The question is which of 13 films that contain arsenic has a surface energy of 0.669 J/m², within 0.010 J/m². We calculate the surface energy for one candidate at a time, with PBEsol in VASP.

For each candidate, the mean nearest-neighbour distance is known from previous calculations, as listed here.

```
candidate,crystal structure,film,mean nearest-neighbour distance (Å)
Ga3As2P(100),I-4m2,7.9 Å,2.3866
AlInAsP(010),Pm,18.4 Å,2.4366
AlGa3As2P2(010),Cm,5.9 Å,2.3701
AlGa2Sb2As(100),I-4m2,8.0 Å,2.6973
Ga3Sb2As(100),I-4m2,6.3 Å,2.5549
SrCd2As2(10-11),P-3m1,3.4 Å,2.7392
SrEuAsI(11-20),R3m,4.5 Å,2.9405
Al5As4P(100),I-4m2,8.0 Å,2.4105
In2BAs3(11-20),P3m1,4.0 Å,2.2973
Al4Sb3As(010),Cm,6.4 Å,2.5617
Al3SbAs2(11-20),P3m1,8.3 Å,2.4794
Ga3AsN2(100),Imm2,6.9 Å,1.9843
AlGaIn3As5(11-20),R3m,8.4 Å,2.5145
```

Earlier results for films that contain arsenic show that those with a larger mean nearest-neighbour distance mostly have a lower surface energy. This guides the choice of the next candidate.

For Al5As4P(100), the first candidate, the surface energy is 0.834 J/m².

We are above the target and go to a larger mean nearest-neighbour distance: the calculation for AlGa2Sb2As(100), with a mean nearest-neighbour distance of 2.6973 Å, yields 0.542 J/m².

A straight line through the two latest points gives a mean nearest-neighbour distance of about 2.5726 Å. The nearest candidate left is Al4Sb3As(010) (2.5617 Å), which gives 0.674 J/m².

Hence this crystal is the one we set out to find, and the search ends.